To find which of 14 films that contain aluminium reaches an ionisation energy of 5.866 eV within 0.060 eV, the candidates are calculated in turn with rSCAN in VASP 6.6.1. Before these calculations, the structures had been relaxed with a different method, r2SCAN. Earlier calculations provide the band gap for every candidate, as shown in the following table.

```
candidate           crystal structure    film  band gap (eV)
Al2Ga3Sb4As(100)                 Imm2   8.6 Å            0.7
Al2GaInSb4(010)                    Cm  11.0 Å            0.8
AlGaInAs3(11-20)                 P3m1   8.2 Å            1.4
Al4CO4(110)                    Cmc2_1   9.6 Å            0.3
Al2PN(100)                      P-4m2  16.0 Å            1.0
Al3Sb2As(010)                    Imm2  19.1 Å            0.9
ScAlN2(11-20)                     R3m  11.5 Å            2.2
AlB3P2N2(010)                      Cm   7.6 Å            1.0
Al2GaSb2As(010)                  Imm2  19.1 Å            0.7
AlN(10-10)                   wurtzite  16.2 Å            3.2
Al4GaSb2As3(11-20)                R3m   8.3 Å            1.2
Al3AsPN(11-20)                   P3m1   7.3 Å            1.7
AlBN2(11-20)                      R3m   7.1 Å            2.5
Al4As3P(010)                       Cm   9.9 Å            2.0
```

Among films that contain aluminium, a larger band gap has mostly gone with a higher ionisation energy in earlier results. This trend guides the choice of candidates. The first calculation is for ScAlN2(11-20). Its ionisation energy comes out as 4.306 eV. Since the value is too low, a candidate with a larger band gap is chosen next. This is AlN(10-10), whose band gap is 3.2 eV, and its result is 5.879 eV. This crystal is the one that was looked for, so the search ends here.